Here I look among 12 crystals that contain zirconium for one with a density of states near the Fermi level of 0.41 states/eV per atom within 0.02 states/eV per atom, calculating each candidate in turn with optB86b-vdW in VASP. I took the crystal structures from earlier relaxations with r2SCAN.

The table lists the mean atomic mass, which I already have for all candidates.

<table>
<tr><th>candidate</th><th>structure</th><th>mean atomic mass (u)</th></tr>
<tr><td>Zr2NbCN2</td><td>I4mm</td><td>52.6</td></tr>
<tr><td>ZrO</td><td>P-62m</td><td>53.6</td></tr>
<tr><td>ZrHfN</td><td>Cmmm</td><td>94.6</td></tr>
<tr><td>ZrN</td><td>rock salt</td><td>52.6</td></tr>
<tr><td>Zr2TiPdSi4</td><td>Pm</td><td>56.1</td></tr>
<tr><td>Zr5Te4</td><td>I4/m</td><td>107.4</td></tr>
<tr><td>ZrHfTi2Si4</td><td>Pmmm</td><td>59.7</td></tr>
<tr><td>Zr3Al</td><td>P6_3/mmc</td><td>75.2</td></tr>
<tr><td>ZrTiN2</td><td>P4/mmm</td><td>41.8</td></tr>
<tr><td>ZrSi</td><td>Pnma</td><td>59.7</td></tr>
<tr><td>Zr3TiSi4</td><td>Pm</td><td>54.2</td></tr>
<tr><td>Zr4AgAu</td><td>P4/mmm</td><td>111.6</td></tr>
</table>

I choose using a trend from earlier results for crystals that contain zirconium: where the mean atomic mass is higher, the density of states near the Fermi level is mostly higher as well.

My first choice is Zr5Te4, which gives 0.63 states/eV per atom. The value is too high, so the next candidate is Zr3Al, with a lower mean atomic mass of 75.2 u. It yields 0.84 states/eV per atom. With Zr3Al I went further from the target, contrary to the rule of thumb. The mean atomic mass alone does not decide the matter, and I go on. To bring the value down I need a lower mean atomic mass, so I calculate ZrTiN2 (41.8 u) and find 0.42 states/eV per atom. With this I have found the crystal for the target of 0.41 states/eV per atom after three runs.